Using UPET with PET-OMAD-S, we change the pressure for ZrInCu2 (Heusler) until its change in volume per atom lies within 0.2 % of −5.7 %. You can run the calculation at 2, 4, 6 and 8 GPa, but at no other setting.

We start at 4 GPa and obtain −3.1 %. Too high. With a single point the direction is unknown, so we try 2 GPa, which gives −1.6 %.

From a straight line through the last two points, the target lies at about 7.5 GPa. At 8 GPa, the nearest available setting, the run gives −5.7 %. The result is close enough to −5.7 %, and the search ends here.

The table lists all runs described above in the order in which they were made.

```
pressure (GPa)  change in volume (%)
4                               −3.1
2                               −1.6
8                               −5.7
```